### Searching crystals of four elements for a target effective electron mass

Target: an effective electron mass of 0.35 mₑ, within 0.05 mₑ. Candidates: 13 crystals of four elements. Method: AM05 in SIESTA, one candidate per run. The crystal structures were relaxed beforehand with r2SCAN. For each candidate, the band gap from earlier calculations is as follows:

| candidate | structure | band gap (eV) |
|---|---|---|
| Ba2SrTi3O9 | Cmmm | 1.72 |
| Ba3CaTa2O9 | P6_3/mmc | 3.56 |
| AlGa2InO6 | R3 | 2.63 |
| LaLuMgO4 | Aem2 | 3.93 |
| Ti4PdPt3Sn4 | P-43m | 0.73 |
| TiSiGeO6 | P2 | 4.17 |
| HfTi2SiC4 | P3m1 | 0.67 |
| La2LuAlO6 | P-6m2 | 3.38 |
| Ba2ZrHfO6 | P4/mmm | 3.17 |
| BaHfP2O8 | P-3m1 | 4.36 |
| CsRbPtI6 | F-43m | 0.37 |
| Ga2InAsP2 | Cc | 0.98 |
| GaIn5As2P4 | P1 | 0.46 |

Earlier results for crystals of four elements show that a larger band gap mostly goes with a larger effective electron mass. This guides the choice.

The first run, on TiSiGeO6, yields 2.65 mₑ. A smaller band gap should lower the result, so CsRbPtI6 (0.37 eV) follows and gives 0.38 mₑ. That matches the target of 0.35 mₑ, so this is the crystal sought. The search ends after two runs.